The task is to find the biaxial strain in the (11-20) plane at which TiNb2MoN4 (P3m1) has a mean nearest-neighbour distance of 2.1612 Å, within 0.0010 Å, using PBEsol in SIESTA. Calculations are available only at -1, -0.5, 0, +0.5 and +1 %.

The first result, at 0 %, is 2.1681 Å. The value so far is too high. Since stretching a crystal usually moves its atoms apart, the next setting is -1 %, which gives 2.1531 Å. A linear estimate from the last two runs puts the target near -0.46 %. The closest available setting is -0.5 %, which gives 2.1606 Å. This meets the target of 2.1612 Å within the tolerance after three runs.